A crystal with a set Young's modulus, sought among crystals of space group Cm that contain sulfur

Among 12 crystals of space group Cm that contain sulfur, we seek one with a Young's modulus of 35.6 GPa (within 4.0 GPa). Candidates are calculated singly, with PET-OMAD-S in UPET, until one meets this. For each candidate, the volume per atom is already known from previous calculations. These values are collected below.

```json
[
  {"candidate": "TaNbSbPS2", "volume per atom (Å³)": 18.633},
  {"candidate": "Zn3CdSeS3", "volume per atom (Å³)": 21.300},
  {"candidate": "Zn2Cd3Se3S2", "volume per atom (Å³)": 24.285},
  {"candidate": "Zn5CdTeSe3S2", "volume per atom (Å³)": 23.045},
  {"candidate": "Mg4Cd2Te3Se2S", "volume per atom (Å³)": 29.427},
  {"candidate": "Zn2Be2Te3S", "volume per atom (Å³)": 22.635},
  {"candidate": "Cd4Te3S", "volume per atom (Å³)": 31.679},
  {"candidate": "Cd6TeSe3S2", "volume per atom (Å³)": 27.840},
  {"candidate": "ZnHg3S4", "volume per atom (Å³)": 23.621},
  {"candidate": "MgCd2Hg3S6", "volume per atom (Å³)": 24.613},
  {"candidate": "Zn2Cd2HgSeS4", "volume per atom (Å³)": 23.104},
  {"candidate": "Ti5SeS3", "volume per atom (Å³)": 16.318}
]
```

Since earlier results for crystals of space group Cm that contain sulfur show the Young's modulus mostly to be lower when the volume per atom is larger, the candidates are chosen with this in mind.

We start with TaNbSbPS2. Its Young's modulus is 131.4 GPa. That is too high, so the next candidate is a crystal with a larger volume per atom: Mg4Cd2Te3Se2S, whose volume per atom is 29.427 Å³. It gives 35.1 GPa. That matches the target, 35.6 GPa, and the search ends here.